I want to find the strain along [110] under uniaxial stress at which SrTiO3 (cubic perovskite) has a mean nearest-neighbour distance of 2.1143 Å, to within 0.0010 Å. The runs use rigid-ion Morse in LAMMPS 22 Jul 2025. The calculations can be set up at -2, -1, 0, +1 and +2 %, and at no other settings.

The run at −2 % comes out at 2.1052 Å. The value so far is too low. Since stretching a crystal usually moves its atoms apart, the next run moves to −1 %, which gives 2.1144 Å. The result is within the tolerance, so no further runs are needed. The search took two runs in total. Interpolated between the runs, 2.1143 Å exactly corresponds to roughly −1.01 %.